The aim here is to find the strain along [110] under uniaxial stress at which PbTe (rock salt) has a volume per atom of 33.40 Å³, to within 0.03 Å³, using PBEsol in GPAW 26.7.0. Runs are only possible at the following settings: 0, +1.5, +3 and +4.5 %.

The first run, at 0 %, gives 33.22 Å³. It is well established that stretching a crystal usually gives it more volume. With the current value too low, the sensible next choice is +1.5 %, and it yields 33.40 Å³. Since this lies within the tolerance, no further runs are needed.